At which pressure does the lattice parameter c of Ge8Se5S3 (C2/m) come to 6.6761 Å, within a tolerance of 0.0020 Å? This is established through calculations with PBEsol using VASP 6.6.1. Results can be obtained at 0, 0.5, 1 and 1.5 GPa, and at no other settings.

At 0 GPa, the first run produces a value of 6.7210 Å. It is known that pressure usually shortens the lattice parameters. As the value at this stage is too high, the search proceeds to 0.5 GPa, which gives 6.7054 Å. A straight line through the last two runs reaches the target at about 1.44 GPa. The nearest available setting is 1.5 GPa, which gives 6.6757 Å. This agrees with the target within the tolerance, so no further calculation is required.